The in-plane stress of TaWS4 (P-3m1) should reach −3.448 GPa, within 0.700 GPa. The biaxial strain in the (0001) plane needed for this is found from PBE+D3(BJ) calculations in VASP 6.6.1. Calculations are available only at the following settings: -2.4, -1.2, +1.2 and +2.4 %.

A first run is made at −2.4 %. It gives −7.398 GPa. Because more stretching needs more tensile stress and the value so far is too low, +1.2 % is the setting to try next. It gives 3.287 GPa.

A linear estimate from the last two runs points to about −1.1 %. The closest setting available is −1.2 %, which gives −3.554 GPa. That meets the target: at −1.2 % the value is −3.554 GPa, after three runs.